# Setting share of Mo replaced by W for a target lattice parameter a in ZrMo2N3 (Cmc2_1)

This entry seeks the share of Mo replaced by W at which ZrMo2N3 (Cmc2_1) has a lattice parameter a of 2.9656 Å. A deviation of 0.0010 Å is accepted. The runs use r2SCAN in VASP. Runs are available only at the following settings: 0, 25, 50, 75 and 100 %.

The search starts at 100 %. The value there is 2.9512 Å. The opening run used the extreme setting at one end. Its value lay below the target. The remaining candidates all lie on one side of it. Of these, 75 % comes next. It yields 2.9558 Å. A straight line through the two latest points reaches the target at roughly 22 %. The setting 25 % comes closest. The run there gives 2.9651 Å. The result matches the target of 2.9656 Å within the tolerance. The search stops after three runs.